**Finding the biaxial strain in the (0001) plane that gives ScAlO3 (R3) a chosen mean nearest-neighbour distance**

Our goal: tune the biaxial strain in the (0001) plane until the mean nearest-neighbour distance of ScAlO3 (R3) comes to 1.909 Å, to within 0.001 Å. Each run is a rigid-ion Morse calculation done in LAMMPS. The settings we can run are -1.5, -1, -0.5 and 0 %, and those are the only ones available to us.

Starting at 0 %, we get 1.916 Å. Here the physics tells us where to go: stretching a crystal usually moves its atoms apart. Our value is too high, so we step to −0.5 % and get 1.912 Å. If we draw a straight line through the last two points, it hits the target near −0.87 %. So we run at −1 %, the closest available setting, and get 1.909 Å. That is within the tolerance, and the search stops after three runs.